## Finding the strain along [111] under uniaxial stress that gives HfN (rock salt) a set volume per atom

Goal: a volume per atom of 11.57 Å³ ± 0.01 Å³ for HfN (rock salt), by varying the strain along [111] under uniaxial stress. Calculations: r2SCAN+SOC, the unnamed code. The available settings are -0.8, 0, +0.8 and +1.6 %, and no others.

A first run at +0.8 % yields 11.60 Å³. The value is too high. Since stretching a crystal usually gives it more volume, the next setting is 0 %, which gives 11.57 Å³. The target of 11.57 Å³ is met within the tolerance, and the search stops here.